# Finding the shear strain between [001] and [100] at which Al8Sb6AsP (Amm2) reaches a target mean nearest-neighbour distance

The question is at which shear strain between [001] and [100] the mean nearest-neighbour distance of Al8Sb6AsP (Amm2) reaches 2.560 Å, within 0.001 Å. This can be answered with calculations using PET-OMat-S in UPET 0.3.1. Runs can be set up at 0, +1.8, +3.6 and +5.4 %, but not at any setting other than these.

The first calculation is at 0 % and yields 2.566 Å. The first run used a setting at one end of the range, and its value came out too high. That leaves only the settings on one side, so the next run uses +3.6 %. It gives 2.560 Å. That is within tolerance of the target, so the search stops here.